This search looked for the biaxial strain in the (001) plane at which ThGa2 (I4_1/amd) had a volume per atom of 22.31 Å³, within 0.05 Å³. All runs used r2SCAN in VASP 6.6.1. The available settings were -0.8, 0, +0.8 and +1.6 %, and no runs were made at other values.

We started at 0 %, which gave 22.15 Å³.

Because stretching a crystal usually gives it more volume, a value that was too low pointed towards +0.8 %. The run at +0.8 % gave 22.40 Å³. The results for 0 % and +0.8 % lay on opposite sides of 22.31 Å³, and these two settings are next to each other in the list, so no further setting was left to try. Neither result was within the tolerance. The closest was +0.8 %, giving 22.40 Å³, and a straight-line estimate between them came to about +0.51 %.